## Strain along [0001] under uniaxial stress needed for a given isotopically pure lattice thermal conductivity at 300 K of AlBN2 (R3m)

For AlBN2 (R3m), the strain along [0001] under uniaxial stress is adjusted until the isotopically pure lattice thermal conductivity at 300 K comes to 31.02 W/(m K), within 0.10 W/(m K). The isotopically pure lattice thermal conductivity at 300 K is calculated with PBEsol in VASP. Runs are available only at -1, -0.5, 0, +0.5 and +1 %.

The first setting is 0 %. It gives 32.55 W/(m K).

The value exceeds the target. With only one run the direction is unclear. At -0.5 %, the second run gives 31.78 W/(m K).

The last two runs, joined by a straight line, point to about -0.99 %. The next run is at -1 %, the nearest setting. It gives 31.04 W/(m K).

This is within the tolerance of the target, so the search stops.

All runs are listed below in the order they were made.

```
strain (%)  lattice thermal conductivity at 300 K, single isotopes (W/(m K))
0                                                                      32.55
-0.5                                                                   31.78
-1                                                                     31.04
```